Searching among crystals that contain cobalt for a target band gap

We search 8 crystals that contain cobalt for one whose band gap equals 2.8 eV within 0.2 eV. Each candidate requires a calculation with HSE03, carried out in the unnamed plane-wave code. Before the present calculations, all structures were relaxed with PBEsol. The mean atomic mass is already known for each candidate and is listed below.

```json
[
  {"candidate": "Co2SeS (P-6m2)", "mean atomic mass (u)": 57.22},
  {"candidate": "Na2GaCoO4 (C2/m)", "mean atomic mass (u)": 29.83},
  {"candidate": "Co3Se4 (C2/m)", "mean atomic mass (u)": 70.38},
  {"candidate": "Co3O4 (Fd-3m)", "mean atomic mass (u)": 34.40},
  {"candidate": "LiNbCoO4 (P4_322)", "mean atomic mass (u)": 31.82},
  {"candidate": "LiCoO2 (R-3m)", "mean atomic mass (u)": 24.47},
  {"candidate": "GaCo3Ge2 (P6/mmm)", "mean atomic mass (u)": 65.30},
  {"candidate": "Co2SiGe (P2_1)", "mean atomic mass (u)": 54.65}
]
```

The choice is guided by earlier results for crystals that contain cobalt, which show that those with a higher mean atomic mass mostly have a smaller band gap.

1. Starting with Co3Se4, the band gap is found to be 0.0 eV.
2. Too low. We move to a lower mean atomic mass and take Co2SiGe, whose mean atomic mass is 54.65 u. The result is 0.0 eV.
3. The result falls short of the target. The next candidate therefore has a lower mean atomic mass: Na2GaCoO4 (29.83 u), which gives 4.0 eV.
4. From the last two results, a linear estimate places the target near a mean atomic mass of 37.28 u. Co3O4, with 34.40 u, is the nearest candidate left and gives 2.9 eV.

This agrees with the target of 2.8 eV within the tolerance, which identifies the crystal sought after four runs.